We look for an effective electron mass of 0.49 mₑ, within 0.03 mₑ, among 12 crystals that contain carbon. The effective electron mass is calculated with GLLB-SC in GPAW, one candidate at a time. We did not relax the structures with the same method. That step was done with PBEsol.

From earlier calculations, each candidate has a known band gap. The table collects them.

| candidate | structure | band gap (eV) |
|---|---|---|
| HfSi2C3 | P6_3mc | 2.041 |
| SiC | zinc blende | 2.500 |
| ZnSiCS | R3m | 2.001 |
| CdCO3 | R-3c | 5.252 |
| ZrSiC2 | P6_3mc | 1.804 |
| CO2 | Ima2 | 10.924 |
| Si5SnC6 | P3m1 | 1.638 |
| Si2SnC3 | Cmc2_1 | 3.918 |
| CaCO3 | Pnma | 7.396 |
| Si2GeC3 | P6_3mc | 3.225 |
| BPC2 | P222_1 | 1.157 |
| CaC2 | I4/mmm | 2.879 |

Earlier results for crystals that contain carbon show that those with a larger band gap mostly have a larger effective electron mass. We use this to guide the choice.

We begin with ZnSiCS and get 0.34 mₑ. The result is too low. We move to a larger band gap and take Si2GeC3 (3.225 eV). It gives 0.47 mₑ. The calculation for Si2GeC3 gives 0.47 mₑ, which meets the target. The search took two runs.